The target is a volume per atom of 11.83 Å³, with a tolerance of 0.90 Å³. We compute candidates from 9 crystals that contain barium one after the other, using rSCAN in VASP 6.6.1.

The following table gives the known mean atomic mass of each candidate:

```
candidate                  mean atomic mass (u)
BaSnO3 (cubic perovskite)                  60.8
Ba3Zr2TiO9 (P-3m1)                         52.4
BaZrFe2O6 (P4/mmm)                         43.6
BaTi2PbO6 (P4/mmm)                         53.6
Ba2AsCl (R-3m)                             96.3
Ba4SrO5 (I4/m)                             71.7
BaWO4 (I4_1/a)                             64.2
BaCa2PbBiSbS (I4mm)                       112.5
Ba2NaBrO6 (Fm-3m)                          47.4
```

For crystals that contain barium, earlier results link a higher mean atomic mass with a larger volume per atom in most cases. The next choice relies on this.

Candidate one is BaSnO3, which yields 14.18 Å³. Since the result is too high, we go to a lower mean atomic mass: BaTi2PbO6, at 53.6 u, gives 12.41 Å³. We accept BaTi2PbO6, which gives 12.41 Å³ and thus meets the target after two runs.